One at a time, 15 crystals that contain nickel are calculated with EAM in LAMMPS until one gives a density of 8.5 g/cm³ within 0.4 g/cm³.

Each candidate's mean atomic mass, available beforehand, is tabulated below.

| candidate | mean atomic mass (u) |
|---|---|
| Al2CoNi (P4/mmm) | 42.90 |
| NiPt (P3m1) | 126.89 |
| Co3Ni3Pd4 (Cm) | 77.86 |
| Al4Ni15 (P4/mmm) | 52.02 |
| FeCoNiPd (P4mm) | 69.97 |
| FeNi2Pd2Pt (C2) | 96.86 |
| FeNi2Pt (P2/m) | 92.08 |
| Fe4Ni (I4/m) | 56.41 |
| FeNi4Pd2Pt (Pmm2) | 87.32 |
| Co5NiPt2 (Immm) | 92.94 |
| NiPt2 (I4/mmm) | 149.62 |
| Fe2CoNi4Pt (Pmm2) | 75.06 |
| FeCo2Ni (R-3m) | 58.10 |
| Fe2Ni5 (Immm) | 57.88 |
| Fe2Ni5Pd (Pmmm) | 63.95 |

Among crystals that contain nickel, a higher mean atomic mass has mostly gone with a higher density in earlier results. The choice of candidates follows this trend.

First in line is FeNi4Pd2Pt, with a density of 11.7 g/cm³. Next is FeCo2Ni, whose mean atomic mass of 58.10 u is lower. Its result is 8.7 g/cm³. Since this agrees with the target of 8.5 g/cm³, the search ends with this crystal.